I wanted to find the pressure at which MgAg (CsCl type) has a Fermi velocity of 13.082 ×10⁵ m/s (tolerance 0.020 ×10⁵ m/s), so I ran VASP with PBE+D4 at several settings. Runs are possible only at 0, 5, 10 and 15 GPa.

My first run, at 0 GPa, gave 12.863 ×10⁵ m/s. The value from my first run was too low, and that run had used the last setting available in that direction. That left one side only, so I tried 5 GPa and got 12.985 ×10⁵ m/s.

From a linear estimate based on the last two results, the target should lie near 9.0 GPa. I ran the closest available setting, 10 GPa, and got 13.090 ×10⁵ m/s. That falls within the tolerance, so I did not need further runs. It took three runs in all.